The aim is to find the biaxial strain in the (111) plane at which GdBi (rock salt) has a strain normal to the plane of 0.934 % to within 0.200 %. Each run is a PET-OMat-S calculation in UPET 0.3.1. The accessible settings are limited to -1.6, -0.8, +0.8 and +1.6 %.

Starting from +0.8 % gives -0.923 %.

The current value is too low. It is known that a crystal that is stretched in a plane usually gets thinner across it. Accordingly, -1.6 % comes next and yields 1.687 %.

By a linear estimate, the target lies at about -0.91 %. The next run uses -0.8 %, the nearest available, and gives 0.842 %.

The tolerance is met, and the search concludes.